This memo describes a search for the biaxial strain in the (001) plane at which ScHf2Nb (Pmm2) has a strain normal to the plane of -0.719 %, with a tolerance of 0.200 %. The calculations use MACE-MPA-0 in MACE. Only the following settings can be evaluated: -1.5, -0.75, +0.75 and +1.5 %.

The starting point is -1.5 %. The result there is 1.736 %.

The value so far is too high. Since a crystal that is stretched in a plane usually gets thinner across it, the next run uses +0.75 %, which gives -0.812 %. This satisfies the tolerance, and the search is concluded.